# Crystals that contain magnesium: finding a crystal by its density

We have 12 crystals that contain magnesium. We want one whose density is 4.274 g/cm³, give or take 0.100 g/cm³. Candidates are calculated one by one with PBE in VASP. We start from the mean atomic mass, which is known for all candidates:

| candidate | structure | mean atomic mass (u) |
|---|---|---|
| MgCd2S3 | P3m1 | 57.6 |
| MgCd2SO2 | Pmmm | 52.2 |
| Mg3H | P6_3/mmc | 18.5 |
| CsMg2Br2 | P6/mmm | 68.3 |
| Mg3TiN | Pm-3m | 27.0 |
| Mg2Zn3Te5 | R3m | 88.3 |
| MgCdO | P-6m2 | 50.9 |
| Mg2O5 | F-43m | 18.4 |
| Mg2Co | P6/mmm | 35.8 |
| Mg5ZnBe4Te8Se2 | P1 | 70.1 |
| MgSiH2O4 | Pm | 14.8 |
| MgSi2N | R-3m | 23.6 |

Among crystals that contain magnesium, a higher mean atomic mass mostly goes with a higher density. We use this to choose the next candidate. MgCd2S3 comes first. Its density is 3.815 g/cm³. Too low. The next candidate should have a higher mean atomic mass. We take CsMg2Br2 (68.3 u), which gives 2.576 g/cm³. This goes the wrong way. CsMg2Br2 breaks the rule of thumb, which shows that the mean atomic mass alone does not decide. The search continues. A higher mean atomic mass should bring the value up. So we try Mg2Zn3Te5, at 88.3 u. The result is 4.663 g/cm³. The result is above the target. We move to Mg5ZnBe4Te8Se2, with a lower mean atomic mass of 70.1 u. Its result is 4.245 g/cm³. That is the crystal we wanted. It took four runs.